This section searches 14 crystals that contain arsenic for an elastic constant C44 of 37.7 GPa, with a tolerance of 2.0 GPa. We compute the elastic constant C44 of one candidate after another with rev-vdW-DF2 in CP2K. The table below lists the volume per atom for every candidate, taken from earlier calculations.

| candidate | volume per atom (Å³) |
|---|---|
| BAs (zinc blende) | 13.911 |
| WAs2 (I4/mcm) | 17.169 |
| AlAs (wurtzite) | 23.477 |
| CaYAsS (P4/mmm) | 23.789 |
| In3AsP2 (I-4m2) | 27.409 |
| NbAs (I4_1md) | 17.896 |
| CaHfAs2 (R-3m) | 22.801 |
| AlAs (zinc blende) | 23.492 |
| InAs (zinc blende) | 29.639 |
| YAs (rock salt) | 24.545 |
| TaAs (I4_1md) | 17.576 |
| Al5As3P2 (R3m) | 22.363 |
| PtAs2 (Pa-3) | 18.623 |
| Al3AsP2 (I-4m2) | 21.574 |

The choice of the next candidate follows a trend seen in earlier results for crystals that contain arsenic: a larger volume per atom mostly comes with a lower elastic constant C44. The search starts with CaHfAs2. Its elastic constant C44 is 63.5 GPa. We are above the target and move to In3AsP2, whose volume per atom of 27.409 Å³ is larger. This gives 35.9 GPa. The result meets the target of 37.7 GPa, so this crystal is the one sought.